### Searching crystals that contain copper for a chosen formation energy

The question was which of 14 crystals that contain copper had a formation energy of -2.19 eV/atom, within 0.09 eV/atom. We calculated the formation energy one candidate at a time, with PW91 in GPAW. The table below gave the mean atomic mass of each candidate, known before the search started.

| candidate | structure | mean atomic mass (u) |
|---|---|---|
| InCuAuSb | P3m1 | 124.3 |
| LaCu2 | P6/mmm | 88.7 |
| CuPt | WC type | 129.3 |
| Cu2HgSiTe4 | I-42m | 108.3 |
| AlCu | NiAs type | 45.3 |
| CuRh | WC type | 83.2 |
| Y2ZnCu | Heusler | 76.7 |
| CuScO2 | P-6m2 | 35.1 |
| MnInCu2 | Heusler | 74.2 |
| AlInCu2O4 | P-3m1 | 41.6 |
| CuRh2Sn | Heusler | 97.0 |
| ScAlCu2O4 | P-3m1 | 32.9 |
| CuAuSnBi | P3m1 | 147.1 |
| InCuO2 | P-6m2 | 52.6 |

Among crystals that contain copper, earlier results showed a higher mean atomic mass mostly going with a higher formation energy, and that guided which candidate we picked.

Our first calculation was for CuRh2Sn and gave a formation energy of -0.32 eV/atom. It was too high, so we went for a crystal with a lower mean atomic mass. That was ScAlCu2O4, at 32.9 u, and it came out at -2.19 eV/atom. That result met the target, and we were done after two runs.